At which pressure does the Fermi velocity of CaCuSO (Pmmm) reach 5.972 ×10⁵ m/s, within 0.009 ×10⁵ m/s? Calculations with PBE in GPAW with local orbitals answer this. Calculations are available only at the following settings: 0, 1.5, 3 and 4.5 GPa.

At 0 GPa, the result is 5.747 ×10⁵ m/s. Starting at an extreme setting gave a value below the target. The remaining candidates therefore all lie on one side, and 1.5 GPa is tried next. The result is 5.890 ×10⁵ m/s.

The last two runs, joined by a straight line, point to about 2.4 GPa. The run at 3 GPa, the nearest setting, gives 5.977 ×10⁵ m/s. That falls within the tolerance, which ends the search. It took three runs in total.

The table below lists every run described above, in the order in which it was made.

| pressure (GPa) | mean Fermi velocity (×10⁵ m/s) |
|---|---|
| 0 | 5.747 |
| 1.5 | 5.890 |
| 3 | 5.977 |